We wanted to find the biaxial strain in the (001) plane at which ScNbSi2O8 (I-4m2) had a volume per atom of 11.39 Å³, give or take 0.03 Å³. For that we ran MACE-MPA-0 in MACE. Only the settings 0, +1.2, +2.4 and +3.6 % are admissible for the calculations.

We started at 0 % and got 10.84 Å³. Since stretching a crystal usually gives it more volume, and our value was too low, we went to +1.2 % next. It came out at 11.02 Å³.

We drew a straight line through the last two points, which hit the target near +3.7 %. We ran at +3.6 %, the closest setting we had, and got 11.40 Å³. That landed within the tolerance, which ended the search.